Calculations with r2SCAN, run in the unnamed code, are used to find the thickness of a film with (11-20) faces at which ZnCdTe2 (P3m1) has a band gap of 2.25 eV to within 0.02 eV. Calculations are restricted to 6.6, 8.8, 11 and 13.3 Å, with no values in between.

The search starts at 13.3 Å, which gives 1.94 eV. The search began at one end of the range, where the value came out too low. Moving to the only side left, 11 Å gives 2.06 eV. The last step helped but did not reach the target. The next run, at 6.6 Å, gives 2.31 eV. The target lies between the results at 6.6 Å and 11 Å, so the next run is at 8.8 Å, between them. It gives 2.25 eV. The result is close enough to the target, and no further runs are needed.